**A target density among crystals of space group I-42m that contain sulfur**

Which of 9 crystals of space group I-42m that contain sulfur has a density of 8.0 g/cm³, within 0.2 g/cm³? The density is calculated for one candidate at a time with PBE in VASP. The mean atomic mass is known for all candidates and is given below.

```
candidate,mean atomic mass (u)
ZrAu4S4,111.93
TiAu4S4,107.11
KAg2PS4,51.76
ZnAg2PbS4,77.07
CrCu2SnS4,53.25
HfAg4S4,82.02
Mg4TeSe2S,51.85
KTaAg2S4,70.50
HfAu4S4,121.62
```

The choice is guided by earlier results for crystals of space group I-42m that contain sulfur. In these, the crystals with a higher mean atomic mass mostly also have a higher density.

Starting with HfAu4S4, we obtain 8.7 g/cm³. To lower the result, we choose a lower mean atomic mass. The candidate ZrAu4S4 (111.93 u) gives 8.0 g/cm³. This result is within the tolerance, so this is the crystal being sought.